At which biaxial strain in the (11-20) plane the volume per atom of Sc3GaO6 (R3) reaches 11.452 Å³, within 0.040 Å³, is determined below by a series of r2SCAN calculations in VASP 6.6.1. The available runs are restricted to the settings -3, -1.5, 0, +1.5 and +3 %.

The initial run is made at -3 % and gives 10.852 Å³. As the current value is too low and stretching a crystal usually gives it more volume, the search moves to 0 %. The result there is 11.243 Å³. Drawing a straight line through the two most recent results gives about +1.6 % for the target. The run at +1.5 %, the nearest available setting, gives 11.432 Å³. This lies within the tolerance, and the search is complete after three runs.